The share of S replaced by Te at which PtS (P4_2/mmc) reaches a given mean nearest-neighbour distance

The task here is to find the share of S replaced by Te at which the mean nearest-neighbour distance of PtS (P4_2/mmc) comes to 2.3284 Å, within 0.0100 Å. We answer it by calculation with LDA in Quantum ESPRESSO 7.5. Calculations are available only at the following settings: 0, 25, 75 and 100 %.

The first run, at 100 %, gives 2.5879 Å. A value that is too high at the very edge of the range leaves only one side to search. Of the settings on that side, 75 % comes next. It gives 2.4470 Å. This is closer, but not yet close enough. Going further in the same direction, to 25 %, we obtain 2.3339 Å. That is within the tolerance, and the search stops here.